To find which of 9 crystals of space group R-3m reaches an effective hole mass of 0.818 mₑ within 0.030 mₑ, the candidates are calculated one by one with rVV10 in the unnamed plane-wave code.

For each candidate, the band gap is already known from earlier calculations and is given in the following table.

| candidate | band gap (eV) |
|---|---|
| Sc2SnTe4 | 0.412 |
| GeBi2Te4 | 0.501 |
| La2SeCl2F2 | 2.478 |
| PbAs2Te2S2 | 0.360 |
| GeBiSbTe4 | 0.387 |
| Tl2O | 0.396 |
| InS | 0.328 |
| MgSc2Se4 | 1.421 |
| GeSn3I8 | 1.554 |

As earlier results for crystals of space group R-3m show, those with a larger band gap tend to have a larger effective hole mass, which serves as a guide in choosing candidates.

1. The first candidate is PbAs2Te2S2, with an effective hole mass of 0.224 mₑ.
2. To bring the value up, the next candidate is GeSn3I8, whose band gap is larger at 1.554 eV. The result is 0.807 mₑ.

With this result inside the tolerance, the search among crystals ends after two runs.